Calculations with RPBE+D3 in GPAW are used to find the thickness of a film with (0001) faces at which MgSiO3 (R-3) attains a band gap of 3.730 eV, to within 0.002 eV. Before these calculations, the structures had been relaxed using r2SCAN. Calculations are available only at the settings 4.6, 9.1, 13.7 and 18.3 Å.

The opening run is made at 9.1 Å and gives 3.703 eV.

The result lies below the target. Since one run alone does not indicate the direction, a second run follows at 13.7 Å, giving 3.730 eV.

This is within the tolerance, and the search ends after two runs.